### YAuO2 (P6_3/mmc): strain along [11-20] under uniaxial stress required for a target volume per atom

At what strain along [11-20] under uniaxial stress does the volume per atom of YAuO2 (P6_3/mmc) come to 15.91 Å³, within 0.02 Å³? This is settled by calculations with PBEsol in VASP 6.6.1. No settings other than -3, -1.5, 0, +1.5 and +3 % were accessible to the calculations.

The first run, at 0 %, gives 16.17 Å³.
It is known that stretching a crystal usually gives it more volume. As the current value is too high, the next run uses -1.5 % and gives 16.04 Å³.
A linear estimate from the last two runs puts the target near -3.0 %. The closest setting available is -3 %, which gives 15.92 Å³.
The result meets the target of 15.91 Å³ within the tolerance, so the search stops here.

The runs described above are listed below in the order in which they were made.

\begin{tabular}{lr}
\hline
strain (\%) & volume per atom (Å³) \\
\hline
0 & 16.17 \\
-1.5 & 16.04 \\
-3 & 15.92 \\
\hline
\end{tabular}